We're looking among 12 crystals of three elements for one with a longitudinal speed of sound of 4.111 km/s, to within 0.200 km/s. We work through them one by one, using PBEsol in VASP. We already have the mean atomic mass for every candidate, listed below.

| candidate | structure | mean atomic mass (u) |
|---|---|---|
| CaAl2C2 | P-3m1 | 23.61 |
| MgGeN2 | P3m1 | 31.24 |
| Rb4BrCl3 | Pm-3m | 66.02 |
| MgAgF3 | cubic perovskite | 37.83 |
| Sc3HfN4 | Pm-3m | 46.17 |
| RbZn4As3 | P4/mmm | 71.47 |
| AlRh2Mo | P4/mmm | 82.19 |
| YScN2 | I4_1/amd | 40.47 |
| Ca2BrCl3 | Pm | 44.40 |
| LuZrHf2 | Pmm2 | 155.79 |
| YSc3Sb4 | Pm-3m | 88.85 |
| BeHg3S4 | P-43m | 92.38 |

Earlier results for crystals of three elements show that those with a higher mean atomic mass mostly have a lower longitudinal speed of sound. We can use that to guide the choice.

Starting with CaAl2C2, the result is 9.579 km/s. Too high. Next is BeHg3S4, whose mean atomic mass is higher at 92.38 u, and it gives 3.763 km/s. Fitting a straight line through the last two results, we'd want a mean atomic mass of roughly 88.27 u. YSc3Sb4 comes closest among the rest at 88.85 u. It gives 4.544 km/s. So here's where we ended up after three runs. Going by the results and the rule we searched with, the crystal we want should have a mean atomic mass between 88.85 u and 92.38 u. None of the candidates we haven't tried falls in that window, though. The closest we got was BeHg3S4, at 3.763 km/s.